Finding a target effective electron mass among crystals of space group P-43m that contain phosphorus

Calculations in VASP 6.6.1 with PBEsol give the effective electron mass of one candidate at a time. The search covers 8 crystals of space group P-43m that contain phosphorus. The target is 0.27 mₑ, within 0.01 mₑ.

From earlier calculations, we already have the minimum direct gap for each candidate:

| candidate | minimum direct gap (eV) |
|---|---|
| Al4AsP3 | 1.1 |
| KSrIn3P4 | 0.4 |
| Al3GaP4 | 1.5 |
| In3BP4 | 1.0 |
| Au4PF | 0.4 |
| Ga3InP4 | 1.2 |
| In4AsP3 | 0.3 |
| Ga4AsP3 | 1.2 |

We can use a trend here. Earlier results for crystals of space group P-43m that contain phosphorus show that the effective electron mass is mostly larger where the minimum direct gap is larger. This points to the next candidate.

We start with Al4AsP3. The result is 0.29 mₑ. Above target, so the search turns to a smaller minimum direct gap. In3BP4 has 1.0 eV and gives 0.28 mₑ. The result matches 0.27 mₑ within the tolerance. The search among the crystals stops here.